I ask at which biaxial strain in the (001) plane the density of ZrMo2 (cubic Laves) reaches 8.455 g/cm³, within 0.020 g/cm³, and answer this with PET-OMat-S calculations in UPET. I could only run calculations at -2.4, -1.2, 0, +1.2 and +2.4 %, so the answer is restricted to these settings.

The initial run at 0 % gives a value of 8.523 g/cm³. At this point my result was too high. It is known that stretching a crystal usually lowers its density, so the next setting I chose was +2.4 %, and it yielded 8.364 g/cm³.

The last two runs, joined by a straight line, put the target at roughly +1.0 %. At +1.2 %, the nearest available setting, I find 8.441 g/cm³. This matches the target of 8.455 g/cm³ within the tolerance, so I stopped the search after three runs.